From 11 crystals that contain rubidium, a crystal with a mean nearest-neighbour distance of 2.130 Å, within 0.040 Å, was sought. Each candidate was calculated individually with MACE-MPA-0 in MACE 0.3.16. The table below lists the mean atomic mass, known in advance for each candidate.

| candidate | mean atomic mass (u) |
|---|---|
| RbBiSe2 (R-3m) | 113.10 |
| Rb2K2SeS4 (Cmm2) | 50.70 |
| Rb2TeBr6 (Fm-3m) | 86.44 |
| RbMnF3 (cubic perovskite) | 39.48 |
| CsRbCa2Y2Te6 (Amm2) | 103.50 |
| Rb2BrF (P4/mbm) | 67.46 |
| RbK3Cd4Cl12 (Im-3m) | 53.89 |
| Rb2PdC2 (P-3m1) | 60.28 |
| Rb4FeSbCl12 (P4/mmm) | 52.49 |
| Rb2CO3 (P6_3/mcm) | 38.49 |
| RbKNb2O6 (I4mm) | 40.64 |

Earlier results for crystals that contain rubidium showed that those with a higher mean atomic mass mostly had a larger mean nearest-neighbour distance. This guided the choice of candidates. The initial candidate, Rb2CO3, gave a mean nearest-neighbour distance of 1.859 Å. The next candidate, Rb4FeSbCl12, was chosen for its higher mean atomic mass of 52.49 u, because the previous value was too low. It gave 2.599 Å. A straight line through the last two results placed the target at a mean atomic mass of about 43.62 u. Of the remaining candidates, RbKNb2O6 came closest (40.64 u) and gave 2.120 Å. This crystal was therefore the one sought, and the search ended.